Calculations with PBE in Quantum ESPRESSO were used to find at which biaxial strain in its plane the band gap of InTe (single layer) came to 1.36 eV, within 0.03 eV. Runs were possible only at -1, 0, +1 and +2 %.

The first run, at +1 %, gave 1.19 eV.

The result lay below the target, and a second point was needed to find the direction. At +2 % the value was 1.03 eV.

A straight line through the last two runs reached the target at about -0.1 %. The nearest available setting was 0 %, which gave 1.37 eV.

That value was close enough to 1.36 eV, and the search stopped there, having taken three runs.

The runs described above are collected in the table below, in the order in which they were performed.

| strain (%) | band gap (eV) |
|---|---|
| 1 | 1.19 |
| 2 | 1.03 |
| 0 | 1.37 |